# On the biaxial strain in the (10-10) plane required for a given volume per atom of GaCuO2 (R-3m)

For GaCuO2 (R-3m), the biaxial strain in the (10-10) plane is sought at which the volume per atom comes to 10.917 Å³, within 0.010 Å³. Each run is a calculation with PBEsol in VASP 6.6.1. The set of settings at which calculations were possible is limited to -0.5, 0, +0.5 and +1 %.

At 0 %, the initial run yields 10.941 Å³.

Given that the present result is too high, and given that stretching a crystal usually gives it more volume, the appropriate next setting is -0.5 %. It gives 10.876 Å³.

The search ends without a suitable setting. Although 10.917 Å³ lies between the results for -0.5 % and 0 %, which are adjacent among the available settings, both fall outside the tolerance. Of these, 0 % comes closest, giving 10.941 Å³, and a straight line between the two results would reach the target near -0.18 %.